## The volume per atom of Ni2Pt3Si3Ge2 (Cmmm) as a function of pressure: locating the target

The question for Ni2Pt3Si3Ge2 (Cmmm) is at which pressure its volume per atom reaches 14.19 Å³, within 0.07 Å³. We are answering it with PBE+D3(BJ) calculations in GPAW. For now, the set of settings we can run is limited to 0, 4, 8 and 16 GPa.

We started at 0 GPa and got 14.56 Å³. Our current value is too high, and pressure lowers the volume per atom. That tells us which side to search, so the next setting was 4 GPa, giving 14.14 Å³. That is within the tolerance, so the search ends here after two runs.